## Strain along [001] under uniaxial stress required for a target density in AlCu6Sn (Pmm2)

Calculations with PBEsol, carried out in VASP, were used to determine the strain along [001] under uniaxial stress at which the density of AlCu6Sn (Pmm2) equals 8.37 g/cm³ within 0.01 g/cm³. The search is restricted to the computed settings, namely -1.5, 0, +1.5 and +3 %.

Starting at 0 %, the value obtained is 8.46 g/cm³. As stretching a crystal usually lowers its density, and the value obtained so far was too high, the search continued with +3 %. The result was 8.37 g/cm³. The search therefore ends, having required two runs in total.